### A target density among crystals that contain palladium

The search asks which of 10 crystals that contain palladium has a density of 14.4 g/cm³, within 0.5 g/cm³. The density is calculated with PBE in VASP 6.6.1, one candidate at a time.

The table below gives the mean atomic mass of each candidate, which was already known before the search began.

| candidate | structure | mean atomic mass (u) |
|---|---|---|
| Zr3PdSe4 | P-6m2 | 87.0 |
| Cu3AgPd4Pt2Ir2 | P1 | 124.9 |
| PdPt2 | fluorite | 165.5 |
| Nb2PdSe5 | P4/mmm | 85.9 |
| K3Pd | Cu3Au type | 55.9 |
| PdSn2Se5 | P6/mmm | 92.3 |
| Hg2Pd | Pnnm | 169.2 |
| PdGe4 | Cmmm | 79.4 |
| PdCl4 | C2 | 49.6 |
| PdTeSe2O | P4/mmm | 81.6 |

The choice of candidates followed a trend seen in earlier results for crystals that contain palladium, where a higher mean atomic mass mostly comes with a higher density.

1. Calculating PdPt2 first yields a density of 15.1 g/cm³.
2. That result is too high, so the next candidate is a crystal with a lower mean atomic mass: Cu3AgPd4Pt2Ir2, whose mean atomic mass is 124.9 u. It gives 14.2 g/cm³.

That result matches the target of 14.4 g/cm³, so this crystal is the one that was sought.